We looked for a crystal with an elastic constant C11 of 272.40 GPa, give or take 9.00 GPa, among 11 crystals of four elements. Candidates were calculated one by one with PBEsol in CP2K 2026.2. From earlier calculations, the candidates have the following values of formation energy:

<table>
<tr><th>candidate</th><th>structure</th><th>formation energy (eV/atom)</th></tr>
<tr><td>BaTaPO2</td><td>P4/mmm</td><td>-2.0405</td></tr>
<tr><td>AlInSbP</td><td>P3m1</td><td>-0.1326</td></tr>
<tr><td>BaTaNO2</td><td>P4/mmm</td><td>-2.5152</td></tr>
<tr><td>Cd3TeSeS</td><td>P3m1</td><td>-0.4762</td></tr>
<tr><td>Ba2TaSnO6</td><td>P4/mmm</td><td>-2.6384</td></tr>
<tr><td>CuGeTeSe</td><td>P4/mmm</td><td>-0.0631</td></tr>
<tr><td>GeSnTeS</td><td>R3m</td><td>-0.2984</td></tr>
<tr><td>SnPbSeS</td><td>R3m</td><td>-0.5226</td></tr>
<tr><td>LiAlCd2Se4</td><td>I-42m</td><td>-0.8067</td></tr>
<tr><td>Ca3La3CdPb</td><td>R-3m</td><td>-0.2105</td></tr>
<tr><td>BaTaAsO2</td><td>P4/mmm</td><td>-1.8861</td></tr>
</table>

In earlier results for crystals of four elements, the ones with a higher formation energy have mostly had a lower elastic constant C11. We use this to pick the next candidate.

The search begins with BaTaNO2, at 377.13 GPa. Too high. We move to a higher formation energy and try BaTaAsO2 (-1.8861 eV/atom), which gives 254.78 GPa. The last two results, joined by a straight line, point to a formation energy near -1.9767 eV/atom. Of the remaining crystals, BaTaPO2 fits best (-2.0405 eV/atom). Its result is 276.88 GPa. That matches the target of 272.40 GPa, so the search ends here.